To find a Young's modulus of 153.0 GPa, within 10.0 GPa, among 13 crystals of space group P2/m, I ran MACE-MPA-0+D3(BJ) calculations in MACE 0.3.16 for one candidate after another. For each candidate, the formation energy from earlier calculations is as follows.

| candidate | formation energy (eV/atom) |
|---|---|
| Sb4Te4SeS | −0.21 |
| Sc2AlInN4 | −1.29 |
| AgSbH4O4 | −0.98 |
| TiPtSe2S2 | −0.75 |
| Si2GeSnO8 | −2.32 |
| LiInI2Br2 | −1.22 |
| ZrPtS4 | −0.92 |
| As4Te4SeS | −0.06 |
| AgAsH4O4 | −0.88 |
| TiPtS4 | −0.83 |
| HfPtS4 | −0.97 |
| Al2GaInCu4O8 | −1.75 |
| ZrSnS4 | −1.05 |

Earlier results for crystals of space group P2/m show that those with a higher formation energy mostly have a lower Young's modulus, and this is used to guide the choice of candidates.

The calculation for HfPtS4, the first candidate, gives 59.9 GPa. Since the result is below the target, I chose a crystal with a lower formation energy, namely LiInI2Br2 (−1.22 eV/atom), which gave 21.2 GPa. The result for LiInI2Br2 moved away from the target, against the rule of thumb, so the formation energy is evidently not all that counts. Since the result is below the target, I chose a crystal with a lower formation energy, namely Al2GaInCu4O8 (−1.75 eV/atom), which gave 149.3 GPa. This is the crystal in question, and the search ends after three runs.